## Search among crystals that contain cadmium for a given Debye temperature

Which of the 10 crystals that contain cadmium reaches a Debye temperature of 526 K, within 10 K? To answer this, SevenNet-0 calculations in SevenNet are run for one candidate at a time.

Each candidate's mean nearest-neighbour distance, known from earlier calculations, appears in the following table.

```
candidate   structure  mean nearest-neighbour distance (Å)
Cd3HgSe2S2       P3m1                                 2.62
ZnCdSiGeO6         R3                                 1.88
Cd3PbTe4          R3m                                 2.90
ZnCd2TeSeS     Pmn2_1                                 2.57
MgAl4CdO8       F-43m                                 1.96
Zn3CdSeS3         R3m                                 2.41
MgZn6CdO8          Pm                                 2.01
CdSi2GeO7          C2                                 1.71
Cd2SiGeO6          R3                                 1.91
CdPbO3            R-3                                 2.20
```

Among crystals that contain cadmium, a larger mean nearest-neighbour distance has mostly gone with a lower Debye temperature in earlier results. The choice of candidates follows this trend.

First in line is Zn3CdSeS3, whose Debye temperature is 270 K. With the result too low, CdSi2GeO7 is chosen for its smaller mean nearest-neighbour distance of 1.71 Å. It yields 532 K. With this result, the crystal sought has been found.